# Share of Se replaced by Te as a control of the lattice parameter a in ZrHfSe2S2 (single layer)

The aim is the share of Se replaced by Te that brings the lattice parameter a of ZrHfSe2S2 (single layer) to 3.781 Å within 0.003 Å. The calculations use PET-MAD-S 1.6 in UPET 0.3.1. Calculations are available only at 0, 25, 50, 75 and 100 %.

The calculation at 100 %, the starting point, gives 3.797 Å.

The first run sat at the edge of the available settings and exceeded the target. The search therefore moved inward to 75 %, where the result was 3.781 Å.

The target of 3.781 Å is thus met within the tolerance, and the search stops here.